Sought: the biaxial strain in the (001) plane that brings the strain normal to the plane of MgCl2 (rutile) to 1.64 %, within 0.20 %. Each run uses PBE in VASP. Only the settings -2, -1, +1 and +2 % are available for calculation, and no values in between can be run.

First, -1 %: the run gives 0.79 %.

It is known that a crystal that is stretched in a plane usually gets thinner across it. Because the current value is too low, the next run used -2 % and obtained 1.65 %.

That result is within the tolerance, and the search stops after two runs.